This entry identifies which of 11 films with (0001) faces has a work function of 4.59 eV, within 0.07 eV. It calculates the work function for one candidate at a time with LDA in GPAW. Each candidate already has a calculated mean nearest-neighbour distance from earlier work, listed here:

| candidate | crystal structure | film | mean nearest-neighbour distance (Å) |
|---|---|---|---|
| Li(0001) | – | 15 Å, Li at the surface | 2.9432 |
| KMo3S3(0001) | P6_3/m | 10.9 Å | 2.5238 |
| Ge2Sn2Cl(0001) | – | 14 Å, H-capped, Cl at the surface | 2.4326 |
| NbSi2(0001) | – | 9 Å, Nb at the surface | 2.5475 |
| LiAg(0001) | – | 10 Å, Ag at the surface | 2.6250 |
| Li2Mg(0001) | – | 15 Å, Mg at the surface | 3.0087 |
| FeNi(0001) | – | 8 Å, Fe at the surface | 2.4147 |
| Ni(0001) | – | 8 Å, Ni at the surface | 2.4079 |
| MoSi2(0001) | P6_222 | 13.1 Å | 2.4853 |
| NiPd(0001) | – | 8 Å, Pd at the surface | 2.4100 |
| LiSc(0001) | – | 10 Å, Sc at the surface | 3.0527 |

In earlier results for films with (0001) faces, the work function is mostly smaller when the mean nearest-neighbour distance is larger. The candidates are chosen with this in mind.

The first result, for NbSi2(0001), is 4.24 eV. Since the value lies below the target, the search picks Ge2Sn2Cl(0001), whose mean nearest-neighbour distance of 2.4326 Å is smaller. It gives 6.18 eV. A straight line through the last two results puts the target at a mean nearest-neighbour distance of about 2.5268 Å. Among the remaining candidates, KMo3S3(0001) comes nearest (2.5238 Å) and gives 4.68 eV. After three runs, the search stops with no crystal found. The results and the guiding rule give the wanted crystal a mean nearest-neighbour distance between 2.5238 Å and 2.5475 Å, yet none of the untried candidates lies there. KMo3S3(0001) comes closest, with 4.68 eV.